**Search over the pressure for a target lattice parameter c of Re (hcp)**

The aim was to find the pressure at which the lattice parameter c of Re (hcp) reached 4.470 Å within 0.002 Å. This was determined from optB88-vdW calculations in VASP. The grid of settings comprised 0, 2.5, 5, 7.5 and 10 GPa only.

The first run, at 0 GPa, gave 4.484 Å. The run so far had given a value that was too high. The next setting, 2.5 GPa, was taken on the side indicated because pressure usually shortens the lattice parameters. It yielded 4.474 Å. The value had moved towards the target without reaching it, so the search continued in the same direction at 5 GPa, giving 4.464 Å. The search ended without a suitable setting. The results for the neighbouring settings 2.5 GPa and 5 GPa bracketed the target of 4.470 Å, yet both lay outside the tolerance. Of the two, 2.5 GPa came closest, giving 4.474 Å, and a straight line between them reached the target at roughly 3.5 GPa.

Each calculation reported in this section appears in the table below, in the order in which it was run.

```
pressure (GPa)  c (Å)
0               4.484
2.5             4.474
5               4.464
```